Here the biaxial strain in the plane normal to [001] is varied until the volume per atom of Cu3N (Pm-3m) comes to 12.72 Å³, allowing 0.03 Å³ either way. Each run is a PBEsol calculation in the unnamed plane-wave code. Runs can be set up at -3, -2.4, -1.8, -1.2, -0.6 and 0 %, but not at any setting other than these.

The first calculation is at 0 % and yields 13.34 Å³. The value so far is too high. Since stretching a crystal usually gives it more volume, the next setting to try is -1.8 %, which gives 12.97 Å³. Fitting a straight line to the last two runs gives roughly -3.02 %. Taking the nearest available setting, -3 %, the result is 12.73 Å³. That falls within the tolerance around the target, which ends the search.